### Looking through point defects in crystals that contain sulfur to match a required change in volume per atom

Among 9 point defects in crystals that contain sulfur, the aim was to find one with a change in volume per atom of -0.400 %, within 0.080 %. Each candidate was calculated separately with SevenNet-0 in SevenNet.

Earlier calculations had given the distance to the site's neighbours for each candidate, as shown in the following table.

```
candidate  crystal structure                      defect  mean distance to neighbours (Å)
NaCrS2                  R-3m                     12.5% P                             2.39
Cd4TeSe2S               P3m1  In-doped, cell of 32 atoms                             2.66
Al2CS                    R3m  Br-doped, cell of 28 atoms                             2.58
Mg2ZnSe2S             Cmc2_1  Cd-doped, cell of 48 atoms                             2.61
ZnS                   P6_3mc  Co-doped, cell of 32 atoms                             2.32
Zn6SeS5                 P3m1  Sb-doped, cell of 48 atoms                             2.54
ZnHgS2                  P3m1  Ga-doped, cell of 36 atoms                             2.33
Cd6Se5S                   R3  Sb-doped, cell of 24 atoms                             2.81
Cd5Se2S3                 R3m                    12.5% Sb                             2.76
```

Since earlier results for point defects in crystals that contain sulfur mostly paired a larger distance to the site's neighbours with a larger change in volume per atom, this was used to decide which candidate to try.

The first candidate was Ga-doped ZnHgS2, with a calculated change in volume per atom of -1.307 %.

The value was too low. The next candidate therefore had a larger distance to the site's neighbours: Sb-doped Zn6SeS5, with 2.54 Å, which gave 1.931 %.

From a straight line through the last two results, the target corresponded to a distance to the site's neighbours of about 2.39 Å. Among the candidates left, NaCrS2 with 12.5% P was nearest at 2.39 Å. Its result was -0.325 %.

This was the crystal that was being looked for, so the search ended.